This search looked for the biaxial strain in the (010) plane at which In8TeSeS6 (Cm) had a mean nearest-neighbour distance of 2.5684 Å, within 0.0007 Å. All runs used PET-OMat-S in UPET 0.3.1. Calculations were possible only at -1.5, -1, -0.5 and 0 %, so the search was restricted to these settings.

The search began with a run at 0 % and a result of 2.5777 Å. So far the value had been too high. It is established that stretching a crystal usually moves its atoms apart, so -0.5 % was chosen for the next run, and it gave 2.5732 Å. From the last two runs, a linear estimate placed the target near -1.03 %. We used the closest available setting, -1 %, and obtained 2.5683 Å. The value fell within the tolerance around the target of 2.5684 Å, which ended the search.